Finding a crystal with a set band gap among crystals that contain antimony

The task was to find, among 13 crystals that contain antimony, one whose band gap was 1.05 eV within 0.04 eV. Candidates were calculated one at a time with PBE in SIESTA. The structures had been relaxed beforehand with PBEsol.

The mean atomic mass was already known for each candidate and is listed below.

```
candidate       structure  mean atomic mass (u)
SrSiSb                 R3                 79.16
In3SbAs2           Cmc2_1                102.68
Al3Ga4InSb4As4         Pm                 78.84
BiSb                  R3m                165.37
Al6SbAs5             P31m                 54.86
Ni3Ag3Sb2            P4mm                 92.90
TaSbO5               Cmcm                 54.67
Al3SbAs2             P3m1                 58.76
FeSb2              I4/mcm                 99.79
Al2GaInSbAs3         P2_1                 73.13
In2SbAs              Ima2                106.58
AlGa2SbAs2         Pmn2_1                 73.01
FeSbO3                R3c                 45.12
```

We relied on a trend seen earlier for crystals that contain antimony, where those with a higher mean atomic mass mostly had a smaller band gap.

1. The first candidate was In3SbAs2, with a band gap of 0.00 eV.
2. This was too low, so the next candidate had a lower mean atomic mass: FeSbO3, at 45.12 u. It gave 1.05 eV.

This crystal was the one sought, which ended the search.